### Finding the biaxial strain in the (001) plane that gives Hf2Au (I4/mmm) the wanted density

For Hf2Au (I4/mmm), we search for the biaxial strain in the (001) plane that gives a density of 15.056 g/cm³, with a tolerance of 0.020 g/cm³. The calculations use r2SCAN in the unnamed code. The available settings are 0, +0.8, +1.6 and +2.4 %. Nothing in between can be computed.

Starting at 0 %, we obtain 15.113 g/cm³. A value that is too high has to be corrected, and because stretching a crystal usually lowers its density, the correction means going to +1.6 %. That run gives 14.944 g/cm³. Fitting a straight line to the last two points gives about +0.54 %. The closest setting we can use is +0.8 %, with a result of 15.024 g/cm³. Here the search runs out of settings. 15.056 g/cm³ lies between what 0 % and +0.8 % give, but both results are outside the tolerance. The nearer one comes from +0.8 %, with 15.024 g/cm³. A straight line between the two results suggests about +0.51 % as the setting that would reach the target.